This page records a search for the biaxial strain in its plane that gives ZrTiSn2S8 (single layer) a mean nearest-neighbour distance of 2.4931 Å, within 0.0010 Å. All runs were made with PET-OMAD-S in UPET. Runs can be performed at the following settings only: 0, +1, +2 and +4 %.

A first run at 0 % gives 2.4854 Å. Because stretching a crystal usually moves its atoms apart, a value that is too low indicates on which side the next setting should lie. The setting +2 % was taken and yielded 2.5004 Å.

The linear estimate from the last two runs is about +1.0 %. At +1 %, the closest setting available, 2.4929 Å is obtained. Since the tolerance is satisfied, the search stops at this point, after three runs.